## Finding the share of N replaced by C that gives Ta3Nb4VN8 (Cm) the wanted density

In this exercise, the share of N replaced by C is varied until the density of Ta3Nb4VN8 (Cm) lies within 0.040 g/cm³ of 9.960 g/cm³. The density is calculated with r2SCAN in the unnamed code. The settings that can be run are 0, 25, 62.5, 75 and 100 %, and nothing in between.

At 62.5 %, the first run gives 10.077 g/cm³. This is too high, and a single run does not show which way to go, so a second run is made at 0 %. It gives 10.581 g/cm³. Drawing a straight line through the last two results gives an estimate of about 77 %. We run at 75 %, the nearest available setting, and get 9.956 g/cm³. With this, the result is within the tolerance and we stop after three runs.

In the table that follows, the runs described above are given in the same order as they were run.

```
share replaced (%)  density (g/cm³)
62.5                         10.077
0                            10.581
75                            9.956
```